Target density of states near the Fermi level: a search through crystals of space group C2/m

Which of 9 crystals of space group C2/m reaches a density of states near the Fermi level of 0.443 states/eV per atom? A deviation of up to 0.020 states/eV per atom is accepted. The candidates are calculated one after the other, using r2SCAN+SOC in the unnamed plane-wave code. The calculations used structures relaxed earlier with r2SCAN.

The table lists the known mean atomic mass of each candidate.

```json
[
  {"candidate": "Ag2Mo3", "mean atomic mass (u)": 100.7},
  {"candidate": "Ta2I", "mean atomic mass (u)": 162.9},
  {"candidate": "Ti2SiGe", "mean atomic mass (u)": 49.1},
  {"candidate": "NbW2Mo3", "mean atomic mass (u)": 124.7},
  {"candidate": "Ta2Br", "mean atomic mass (u)": 147.3},
  {"candidate": "TiWGe", "mean atomic mass (u)": 101.4},
  {"candidate": "Nb2Mo3", "mean atomic mass (u)": 94.7},
  {"candidate": "MoAs2", "mean atomic mass (u)": 81.9},
  {"candidate": "Ta2Cl", "mean atomic mass (u)": 132.4}
]
```

Guide for the search: earlier results for crystals of space group C2/m. In these, the density of states near the Fermi level is mostly higher where the mean atomic mass is higher.

First, MoAs2 is tried. Its density of states near the Fermi level is 0.325 states/eV per atom. Too low. The next pick is TiWGe, whose mean atomic mass is higher, at 101.4 u. It gives 0.342 states/eV per atom. The result falls short. The search moves to a higher mean atomic mass. The candidate is NbW2Mo3, at 124.7 u. The result is 0.448 states/eV per atom. This is the crystal looked for. The search concludes.